### Finding a target longitudinal speed of sound among crystals that contain silver

Which of these 11 crystals that contain silver has a longitudinal speed of sound of 5.3 km/s, to within 0.1 km/s? We find out by calculating candidates one after another with EAM in LAMMPS 22 Jul 2025.

Each candidate's mean atomic mass is known beforehand and is listed here.

```
candidate	mean atomic mass (u)
Cu5Ag (P4/mmm)	70.93
AgPd3 (Cu3Au type)	106.78
Co2AgPd (P-6m2)	83.04
Al12Ag3Au (Im-3m)	52.77
Co2Ag (I4/mmm)	75.25
Co6NiAg (P-6m2)	65.02
CoAg2 (CdI2 type)	91.56
Al3Cu4Ag3 (P3m1)	65.87
Al3CuAg (R3m)	50.47
Co4Ag (C2)	68.72
NiAg2Pd (Pmmm)	95.21
```

The choice is guided by earlier results for crystals that contain silver, where a higher mean atomic mass usually came with a lower longitudinal speed of sound.

The first candidate is NiAg2Pd, and its longitudinal speed of sound comes out at 4.3 km/s. Since the value is too low, we try Al3CuAg, which has a lower mean atomic mass of 50.47 u. Result: 5.3 km/s. That matches the target of 5.3 km/s, and the search ends with this crystal.